Sought: the strain along [001] under uniaxial stress at which CoNiSi4 (P4/mmm) has a transverse strain of 0.55 %, within 0.05 %. Calculations with PET-MAD-S 1.6 in UPET. The available settings are limited to -1.5, -0.75, +0.75 and +1.5 %.

At −0.75 % the value is 0.28 %.
As a crystal that is stretched in one direction usually shrinks across it, a value that is too low points to −1.5 %. That run gives 0.54 %.
That matches 0.55 % within tolerance, and the search stops here, after two runs.